Comparing crystals that contain germanium against a target shear modulus

Among 11 crystals that contain germanium, we look for one with a shear modulus of 177.35 GPa, within 2.00 GPa, calculating each candidate separately with PET-OMAD-S in UPET. The mean nearest-neighbour distance of each candidate is known from earlier calculations and is listed below.

| candidate | mean nearest-neighbour distance (Å) |
|---|---|
| CaYGeH (P-6m2) | 2.48 |
| ZnTl2GeSe4 (I-42m) | 2.61 |
| HfSi4GeN8 (R3m) | 1.86 |
| SiGe2C (P-4m2) | 2.14 |
| Sr2Ge (Pnma) | 3.17 |
| Si3GeSnC3 (R3m) | 1.98 |
| Zr4Si3Ge (P2/m) | 2.73 |
| CaLaAg4Ge4 (C2/m) | 2.67 |
| LiTlGe (half-Heusler) | 2.78 |
| CaScGeH (P-6m2) | 2.36 |
| Y2Al2SiGe (C2/m) | 2.74 |

Within crystals that contain germanium, those with a larger mean nearest-neighbour distance have mostly shown a lower shear modulus in earlier results, and this guides the search.

The search begins with Y2Al2SiGe. Its shear modulus is 59.17 GPa. Since the value is too low, we turn to HfSi4GeN8, with a smaller mean nearest-neighbour distance of 1.86 Å. The result is 178.04 GPa. With this result, the search has found its crystal after two runs.